# Picking a crystal by formation energy among crystals that contain ruthenium

In this exercise, the formation energy of 15 crystals that contain ruthenium is calculated one at a time with PBE in VASP until one comes within 0.090 eV/atom of -1.986 eV/atom. From earlier calculations, the mean nearest-neighbour distance is already known for each candidate:

```
candidate    structure  mean nearest-neighbour distance (Å)
Co3NiRu           I4mm                                 2.45
RuRe5            P-62m                                 2.73
Ti2NbRu4W         Pmmm                                 2.66
CoPtRuMoSi8       P2/m                                 2.39
Hf2CoRu3Si4       C222                                 2.45
TiRuPb2O6         I4/m                                 2.13
ScRuP            P-62m                                 2.53
Ba3ZrRu2O9       P-3m1                                 2.20
RuW3             Pm-3n                                 2.57
HfNbRu2O8         C2/m                                 2.01
CoAg2Ru        Heusler                                 2.72
CoIrRu            Imm2                                 2.61
RuSi              Pnma                                 2.45
CaTiRuPbO6         I-4                                 2.09
Pd2Ru2Si3Ge         Pm                                 2.44
```

Among crystals that contain ruthenium, earlier results show that a larger mean nearest-neighbour distance mostly goes with a higher formation energy. We use this to choose the next candidate.

Starting with RuW3, the result is 0.081 eV/atom.

With the value above the target, CaTiRuPbO6 is chosen for its smaller mean nearest-neighbour distance of 2.09 Å. It yields -2.053 eV/atom.

Here the search ends, since this is the crystal we wanted.